**Finding the biaxial strain in the (100) plane that gives CoNi2S4 (spinel) the wanted strain normal to the plane**

The question here is what biaxial strain in the (100) plane brings the strain normal to the plane of CoNi2S4 (spinel) to −1.240 %, to within 0.200 %. Calculations with PET-MAD-S 1.6 in UPET 0.3.1 answer it. The runs are limited to the following settings: -2, -1, +1 and +2 %.

At +2 % the result is −1.778 %. The value so far is too low. Since a crystal that is stretched in a plane usually gets thinner across it, the next run goes to −1 %, which gives 0.994 %. Drawing a straight line through the last two results puts the target near +1.4 %. I ran the nearest setting, +1 %, and got −0.910 %. This search ends without a match. The target, −1.240 %, falls between the results for the neighbouring settings +1 % and +2 %, and neither is close enough. +1 % comes nearest, with −0.910 %. A linear estimate puts the target at roughly +1.4 %.